## On the density of states near the Fermi level of crystals of space group P3m1 that contain platinum and the choice of a crystal with a set value

Among 11 crystals of space group P3m1 that contain platinum, a crystal with a density of states near the Fermi level of 0.96 states/eV per atom, within 0.02 states/eV per atom, was sought by calculating the density of states near the Fermi level of one candidate after another with r2SCAN in VASP. The atomic positions and cell shapes had been optimized beforehand with PBEsol. The candidates are listed below together with their known mean atomic masses.

```
candidate	mean atomic mass (u)
CoNiPt2	127
Fe2PdPt	103
NiCuPt	106
MnFeNiPt	91
FeNiPt	103
Al5NiCuPt2	72
MnNiPt	103
CoNiPt	104
Co5Ni2Pt3	100
Fe2Co5Pt3	99
CoNiPtSi6	53
```

For crystals of space group P3m1 that contain platinum, earlier calculations indicate that the density of states near the Fermi level is mostly higher where the mean atomic mass is higher. The search made use of this.

The initial candidate, MnNiPt, has a calculated density of states near the Fermi level of 0.53 states/eV per atom. The value being too low, the search turns to CoNiPt2, which has a higher mean atomic mass (127 u). Its calculated value is 0.96 states/eV per atom. This crystal is therefore the one that was sought, and the search ended there.